Among 13 crystals that contain gallium, we look for a band gap of 2.5 eV. Anything within 0.1 eV will do. The band gap comes from LDA calculations in SIESTA, done for one candidate after another.

Earlier calculations give the mean nearest-neighbour distance of each candidate. They are listed below.

```
candidate   structure  mean nearest-neighbour distance (Å)
GaTlTeSe     P4_2/mcm                                 2.73
Ga2PN           P-6m2                                 2.11
Ga3AsP2         I-4m2                                 2.37
Ga2In3As4P       Imm2                                 2.52
GaAlN2         P4/mmm                                 2.06
ScGaN2          P-4m2                                 1.99
Ga4Sb3N         P-4m2                                 2.42
GaInHgSe4        Aem2                                 2.50
AlGaPN           P3m1                                 2.03
MgGa4CdO8       F-43m                                 2.00
Mg2Al3GaO8       R-3m                                 1.92
GaSbN2           R-3m                                 2.24
ScGaO3         I4/mcm                                 1.95
```

For crystals that contain gallium, past results show a trend. When the mean nearest-neighbour distance is larger, the band gap is mostly smaller. We let this guide the search.

Our first calculation is for AlGaPN. It gives 0.0 eV. To bring the value up, the next candidate has a smaller mean nearest-neighbour distance: Mg2Al3GaO8 (1.92 Å). The result is 4.6 eV. Above the target, so the next candidate should have a larger mean nearest-neighbour distance. MgGa4CdO8, at 2.00 Å, gives 2.4 eV. So this is the crystal that matches the target of 2.5 eV. The search ends.